The question is at which share of Se replaced by Te the mean nearest-neighbour distance of Ga2SeS (single layer) reaches 2.4553 Å, within 0.0030 Å. We answer it with SevenNet-0 calculations in SevenNet 0.13.0. The available runs are at 0, 25, 50, 75 and 100 % only.

Starting from 0 %, we obtain 2.4306 Å. The first run used a setting at the end of the range. Its result was too low. Only settings on one side remain. The next run uses 25 %. It gives 2.4438 Å. From the last two runs, a straight line gives about 47 %. Closest available is 50 %, which gives 2.4571 Å. So 50 % does it, giving 2.4571 Å. In total we needed three runs.